Which pressure gives NaIn2AgS4 (C2/m) a lattice parameter a of 14.53 Å, within 0.01 Å? To find out, we ran PBEsol calculations in Quantum ESPRESSO 7.5 at several settings. We were able to run the calculations at 0, 1, 2 and 3 GPa, and at no other settings.

At 2 GPa, the starting point, the result is 14.48 Å.
Because pressure usually shortens the lattice parameters, a result that is too low tells us which side of the range to try next. We therefore choose 1 GPa and obtain 14.53 Å.
The search is therefore complete after two runs.